# Step by step: reaching a chosen lattice parameter a in GaTlTeSe (P4mm) by changing the pressure

At which pressure does the lattice parameter a of GaTlTeSe (P4mm) reach 3.30 Å, within 0.01 Å? We answer this with calculations using PET-OMAD-S in UPET 0.3.1. Runs are available at 0, 2, 4, 6 and 8 GPa and at no other settings.

A first calculation at 0 GPa yields 3.41 Å. The value so far is too high. We know that pressure usually shortens the lattice parameters, so the next setting to try is 2 GPa. It gives 3.38 Å. From a linear estimate through the last two runs we get about 7.3 GPa, so we run at the nearest available setting, 8 GPa. It gives 3.30 Å. With 3.30 Å at 8 GPa, the target is met, and the search is done after three runs.

The table below lists every run described above, in the order in which it was made.

<table>
<tr><th>pressure (GPa)</th><th>a (Å)</th></tr>
<tr><td>0</td><td>3.41</td></tr>
<tr><td>2</td><td>3.38</td></tr>
<tr><td>8</td><td>3.30</td></tr>
</table>